Finding the biaxial strain in the (001) plane that gives W2Mo2Si7Ge (P4mm) a chosen volume per atom

Using PBE in VASP, we search for the biaxial strain in the (001) plane that gives W2Mo2Si7Ge (P4mm) a volume per atom of 13.56 Å³, within 0.05 Å³. The choice is limited to -2.4, -1.2, 0, +1.2 and +2.4 %, because runs were possible only at these settings.

The first run, at +1.2 %, gives 14.13 Å³.

Up to this point the value was too high. It is known that stretching a crystal usually gives it more volume, so the search moved to -1.2 % and obtained 13.59 Å³. This is within the tolerance, so the search ended after two runs.